I want to find, among 11 crystals that contain gallium, one with a minimum direct gap of 2.4 eV, within 0.2 eV. I compute the candidates one after another with HSE06@PBE in GPAW 26.7.0. The geometries had been relaxed with LDA before I ran these calculations. Known beforehand is the mean atomic mass of each candidate, as listed here:

```
candidate	mean atomic mass (u)
Ga4Hg11P4Cl16 (C2/m)	90.8
Ga2S3 (Cc)	47.1
Ga2O3 (Cc)	37.5
CsGaF4 (I-4m2)	46.4
Al3GaO6 (R3)	24.7
AlGa6InAs6P2 (Cm)	67.0
Ga3As2P (P3m1)	65.0
GaInN2 (P-4m2)	53.1
Ga3AsP2 (P3m1)	57.7
Al2Ga3InN6 (Cm)	38.5
GaInTe3 (Cm)	113.5
```

Among crystals that contain gallium, a higher mean atomic mass has mostly gone with a smaller minimum direct gap in earlier results. I let this guide my choice.

Run 1: Al3GaO6, with a minimum direct gap of 7.1 eV. The value is above the target. I move to AlGa6InAs6P2, whose mean atomic mass is higher (67.0 u), and obtain 1.5 eV. A straight line through the last two results puts the target at a mean atomic mass of about 60.2 u. Among the remaining candidates, Ga3AsP2 comes nearest (57.7 u). It gives 2.3 eV. This is the crystal sought. The search is complete.